Which of the crystals that contain silicon has the band gap I want?

I had 15 crystals that contain silicon and wanted one with a band gap of 2.282 eV, give or take 0.100 eV. Using PBEsol in VASP 6.6.1, I calculated the band gap for one candidate after another. The table below lists the mean nearest-neighbour distance for every candidate, taken from earlier calculations.

| candidate | structure | mean nearest-neighbour distance (Å) |
|---|---|---|
| Si2GeSnO8 | Cmm2 | 1.819 |
| SiGe3O8 | Cmmm | 1.833 |
| HfSiO4 | Fmmm | 1.721 |
| Cd2SiGeO6 | R-3 | 1.906 |
| Mg4SiGe | P4/mmm | 2.744 |
| Ta3V7Si6 | P-62m | 2.479 |
| NbSi3C4 | P-4m2 | 1.920 |
| TaWSi | P3m1 | 2.557 |
| LaPd2Si2 | I4/mmm | 2.596 |
| Na2CdSiS4 | I-42m | 2.332 |
| TiSiPb2O6 | P4/mmm | 2.014 |
| PdPtSi2 | P2_1/m | 2.425 |
| HfSi2GeO8 | P-1 | 1.814 |
| CaSi2 | P4_332 | 2.590 |
| K2Hg3Si2S8 | C2 | 2.327 |

Earlier results offer a useful hint for crystals that contain silicon. Those with a larger mean nearest-neighbour distance mostly have a smaller band gap, so I chose with that in mind.

The search opens with LaPd2Si2, whose band gap turns out to be 0.000 eV. That is too low, so next comes a crystal with a smaller mean nearest-neighbour distance: TiSiPb2O6, with 2.014 Å. It gives 0.942 eV. Falling short of the target, I turned to a crystal with a smaller mean nearest-neighbour distance, HfSiO4 at 1.721 Å. It gives 4.349 eV. Fitting a straight line to the last two results suggests a mean nearest-neighbour distance of about 1.899 Å. The nearest remaining candidate, Cd2SiGeO6 with 1.906 Å, gives 1.826 eV. A linear estimate points to a mean nearest-neighbour distance of roughly 1.873 Å. Among the remaining crystals, SiGe3O8 is closest at 1.833 Å, and its result is 2.227 eV. That meets the target of 2.282 eV, so this crystal is the one.